Calculations in FLEUR with LDA give the net spin moment per atom of one candidate at a time. The search covers 12 crystals of space group F-43m. The target is 0.26 μB, within 0.05 μB. The structures were relaxed beforehand with PBEsol, a different method. Below is the density of states near the Fermi level of each candidate, taken from earlier calculations.

```
candidate,DOS within 0.2 eV of the Fermi level (states/eV per atom)
Fe2NiSi,1.121
MnCoAgGe,0.819
LiDyPd4,3.098
MnAgPtGe,0.390
Mn2CoGe,0.876
AlCu2Mo,1.132
TaCoW2,1.038
MnCoRhGe,0.401
MnNiRhSn,0.769
MnFeAgGe,0.805
NiCu2Pt,1.017
TaNbCo4,1.538
```

For crystals of space group F-43m, earlier results help. When the density of states near the Fermi level is higher, the net spin moment per atom is mostly smaller. The choice follows this trend. First up: MnAgPtGe, with a net spin moment per atom of 0.99 μB. Too high. We move to a higher density of states near the Fermi level and pick AlCu2Mo (1.132 states/eV per atom). The result is 0.00 μB. Next comes a linear estimate: a density of states near the Fermi level of about 0.937 states/eV per atom. That points to Mn2CoGe, whose density of states near the Fermi level is 0.876 states/eV per atom. It gives 0.75 μB. The linear estimate is a density of states near the Fermi level of about 1.043 states/eV per atom. Nearest among the rest is TaCoW2, with 1.038 states/eV per atom. Its result is 0.29 μB. This is within the tolerance. It is the crystal we were looking for.